Finding the pressure that gives Si2N2O (Cmc2_1) a set lattice parameter c

Quantum ESPRESSO calculations with PBEsol guide the search. The target is a lattice parameter c of 4.79 Å for Si2N2O (Cmc2_1), within 0.01 Å. We vary the pressure. We restrict the search to the settings we can compute, which are 0, 1.5, 3 and 6 GPa.

We start at 0 GPa. The result is 4.87 Å. Here pressure usually shortens the lattice parameters. Our result is too high, so 1.5 GPa is the sensible next step. It yields 4.85 Å. Fit a straight line to the last two points. It predicts the target at about 6.0 GPa. At 6 GPa, the nearest setting, we obtain 4.79 Å. This meets the target of 4.79 Å. The search ends.